The aim was to find the biaxial strain in the (0001) plane at which the band gap of AlBN2 (R3m) reached 2.97 eV, within 0.02 eV. Calculations with PBEsol in VASP were used. Runs were possible only at -2, -1, 0, +1 and +2 %.

At -1 %, the first run gave 2.92 eV. The value was below the target. With a single run the direction was unknown, so a second run followed at -2 %, giving 2.81 eV. The direction was wrong, so the search turned to 0 %, which gave 3.01 eV. No available setting satisfied the tolerance. The two neighbouring runs, -1 % and 0 %, enclosed 2.97 eV between them. The nearer result belonged to 0 % (3.01 eV), and linear interpolation indicated about -0.4 %.